## Crystals of space group I-42m: locating a crystal with a prescribed formation energy

To identify a crystal with a formation energy of -0.833 eV/atom (tolerance 0.100 eV/atom) among 11 crystals of space group I-42m, optB88-vdW calculations were run in SIESTA 5.4.2 for one candidate at a time. Previously calculated values of the volume per atom for the candidates are summarised below.

| candidate | volume per atom (Å³) |
|---|---|
| NaMn2InS4 | 23.75 |
| Mg2ScCuS4 | 22.33 |
| Mg2InAgSe4 | 27.91 |
| Hf3TiO8 | 11.08 |
| NaMn2InSe4 | 27.67 |
| ScTi2AuO6 | 11.08 |
| ScTi2AgO6 | 10.98 |
| HfTi3O8 | 10.39 |
| ScTi2CuO6 | 10.67 |
| CaRu2PbO6 | 12.19 |
| BaCaRu2O6 | 12.53 |

The choice was guided by earlier results for crystals of space group I-42m, in which a larger volume per atom mostly went with a higher formation energy. A first calculation for CaRu2PbO6 yielded a formation energy of -1.711 eV/atom. Since the value fell short of the target, the next candidate had a larger volume per atom. This was Mg2ScCuS4 (22.33 Å³), which gave -1.560 eV/atom. The result was too low, so a crystal with a larger volume per atom was chosen next: NaMn2InSe4, with a volume per atom of 27.67 Å³. It gave -0.643 eV/atom. The result was too high, so a crystal with a smaller volume per atom was chosen next: NaMn2InS4, with a volume per atom of 23.75 Å³. It gave -0.908 eV/atom. With this result, the crystal that was looked for had been found.